The aim is to find the share of Au replaced by Ni that brings the density of AuSn (NiAs type) to 8.499 g/cm³, within a tolerance of 0.100 g/cm³. The calculations are carried out with PET-OMat-S in UPET. The accessible settings are limited to 0, 16.7, 50, 83.3 and 100 %, and the answer is therefore confined to these values.

Starting at 0 %, the calculation yielded 10.983 g/cm³.

Because the first run was made at the extreme setting and its result was too high, the search can proceed in one direction only. The run at 50 % followed and gave 10.157 g/cm³.

Since the last step did not go far enough, 100 % was tried next. The result was 8.444 g/cm³.

This result falls within the accepted tolerance around the target of 8.499 g/cm³. No further setting was tested.

Interpolating between the runs, exactly 8.499 g/cm³ would be reached at about 98.4 %.